Calculations with LDA in SIESTA are used to find the biaxial strain in the (0001) plane at which the density of SiS2 (CdI2 type) comes to 2.96 g/cm³, within 0.01 g/cm³. The available runs cover -1.5, 0, +1.5 and +3 % and nothing in between.

At 0 %, the first calculation yields 2.92 g/cm³. The value so far is too low. Since stretching a crystal usually lowers its density, the next setting to try is -1.5 %, which gives 2.98 g/cm³. Between -1.5 % and 0 %, neighbours among the available settings, the results bracket the target of 2.96 g/cm³ without either landing inside the tolerance. -1.5 % comes closest, at 2.98 g/cm³. Linear interpolation places the target at about -1.0 %.